## Which strain along [010] under uniaxial stress brings MgSiO3 (C2/m) to the target band gap?

At which strain along [010] under uniaxial stress does the band gap of MgSiO3 (C2/m) come to 4.302 eV, within 0.010 eV? We answer this with PBE calculations in the unnamed plane-wave code. We can only run the calculation at 0, +0.75, +1.5 and +2.25 %.

To begin with, we calculate at 0 % and get 4.473 eV. A first run at the outermost setting gave a value that was too high. The only way to go from there is toward the other end, so we tried +1.5 % next and got 4.297 eV. This meets the target of 4.302 eV within the tolerance, so no further runs are needed. An interpolation between the runs suggests that exactly 4.302 eV corresponds to about +1.457 %.